# Finding the biaxial strain in the (001) plane at which Ge2SiN4 (Cc) has the desired minimum direct gap

At what biaxial strain in the (001) plane does the minimum direct gap of Ge2SiN4 (Cc) reach 2.882 eV, within 0.030 eV? This is determined by calculations with PBE+D3(BJ) in CP2K 2026.2. The crystal structures had been relaxed beforehand with a different method, PBEsol. Runs can be carried out at the following settings only: -1.5, -0.75, 0, +0.75 and +1.5 %.

The initial run at 0 % gives a value of 2.758 eV. Since the result lies below the target and the direction is not yet known, a second run is made at -1.5 %, giving 2.954 eV. The last two runs, joined by a straight line, point to about -0.95 %. At -0.75 %, the nearest setting available, the result is 2.868 eV. This agrees with the target of 2.882 eV within the tolerance. The search stops.